Finding a crystal with a wanted formation energy among crystals that contain nickel

Which of 12 crystals that contain nickel has a formation energy of -0.297 eV/atom, within 0.030 eV/atom? To find out, I calculated the formation energy of the candidates one at a time with PBE in VASP.

The table below lists the mean nearest-neighbour distance of each candidate, as known from earlier calculations.

```
candidate          structure  mean nearest-neighbour distance (Å)
Co10NiIr                P3m1                                2.466
Ti2Ni2SiGe            P2_1/m                                2.423
CoNiPt2Si4                Pm                                2.326
HfAlNi6               P4/mmm                                2.529
CaNiF3      cubic perovskite                                2.228
NiPtGe                    Pm                                2.398
MgMn2Al4Ni              Pmmm                                2.609
Ni2Si               P6_3/mmc                                2.337
CoNi4Si10               Immm                                2.328
AlNi2Mo              Heusler                                2.558
FeCo2Ni2              I4/mmm                                2.471
Al4CoNiCu2            P4/mmm                                2.514
```

For crystals that contain nickel, earlier results indicate that the formation energy is mostly higher where the mean nearest-neighbour distance is larger. The choice of candidates followed this.

For CoNiPt2Si4, the first candidate, the result was -0.614 eV/atom. This value is too low. A larger mean nearest-neighbour distance was called for, so I chose NiPtGe, at 2.398 Å, which gave -0.302 eV/atom. At -0.302 eV/atom, NiPtGe meets the target of -0.297 eV/atom, and no further runs were needed after two runs.